## Picking one of the crystals of space group P2_1/m by its mean nearest-neighbour distance

The target is a mean nearest-neighbour distance of 2.711 Å, with a tolerance of 0.050 Å. There are 16 crystals of space group P2_1/m to choose from. We calculate them one at a time, with PBE in VASP 6.6.1.

Here are the candidates with their mean atomic mass. These values are known in advance.

| candidate | mean atomic mass (u) |
|---|---|
| Y2O3 | 45.2 |
| ZrHfS4 | 66.3 |
| Li4H3IO3 | 18.7 |
| RbGeI3 | 107.8 |
| CoNiB2 | 34.8 |
| NbMoS3 | 57.0 |
| Y2TiCuO6 | 38.5 |
| NbMoTe3 | 114.3 |
| Ni3PdGe4 | 71.6 |
| In2NiPd | 98.7 |
| ZrHfPtP | 123.9 |
| GeSn2P4 | 62.0 |
| Sn3Se2 | 102.8 |
| BaTeCNCl | 65.3 |
| KH2N | 13.8 |
| TiCo2MoSi2 | 53.0 |

For crystals of space group P2_1/m, a higher mean atomic mass mostly goes with a larger mean nearest-neighbour distance. Earlier results show this. It helps us pick the next candidate. The first candidate is Y2O3. Its mean nearest-neighbour distance comes out as 2.262 Å. The value lies below the target. The next candidate should have a higher mean atomic mass. Ni3PdGe4 has 71.6 u, and it gives 2.395 Å. This falls short of the target. Next we look for a higher mean atomic mass. We take In2NiPd, whose mean atomic mass is 98.7 u. It yields 2.680 Å. That is a match. The crystal meets the target of 2.711 Å, and the search ends after three runs.